At what pressure does WSi2 (I4/mmm) arrive at a lattice parameter c of 7.7739 Å, give or take 0.0080 Å? The search below answers this with r2SCAN calculations in GPAW. Because runs can only be performed at 0, 5, 10, 15 and 20 GPa, the question comes down to choosing among these settings.

Starting at 0 GPa, the calculation returns 7.8151 Å. It is known that pressure usually shortens the lattice parameters. Since the value found so far is too high, the search shifts accordingly to 5 GPa, where the result is 7.7696 Å. This is within the tolerance of the target value, so no further runs are needed. Judging by interpolation between the runs, exactly 7.7739 Å lies at around 4.53 GPa.